Screening crystals that contain zinc for a chosen Young's modulus

Which of 11 crystals that contain zinc has a Young's modulus of 137.95 GPa, within 6.00 GPa? The Young's modulus is computed one candidate at a time with MACE-MPA-0 in MACE. Each candidate's volume per atom, from earlier calculations:

```
candidate           volume per atom (Å³)
Zn3Sb2P4 (P-43m)                   23.94
Zn2NiPt (Pmmm)                     13.47
Y3Zn2Cu (P4/mmm)                   22.35
Mg3Zn2CdSe6 (P31m)                 26.50
Zn2FeRu3Si2 (I4mm)                 12.98
Hf2ZnPt (P4mm)                     18.15
Zn2AgBO4 (I-42m)                   10.88
EuZnCdP2 (P3m1)                    21.73
Zr4Zn3SnO12 (Im-3)                 12.56
K4ZnCd3O6 (P1)                     18.40
Rb4ZnAsP (R3m)                     40.45
```

For crystals that contain zinc, previous calculations show volume per atom and Young's modulus mostly moving in opposite directions: a larger volume per atom, a lower Young's modulus. The choice follows from that. I started with Zn2NiPt. Its Young's modulus comes out as 155.06 GPa. Too high. A larger volume per atom should help, so Hf2ZnPt (18.15 Å³) comes next and yields 136.75 GPa. This crystal fits, so the search stops.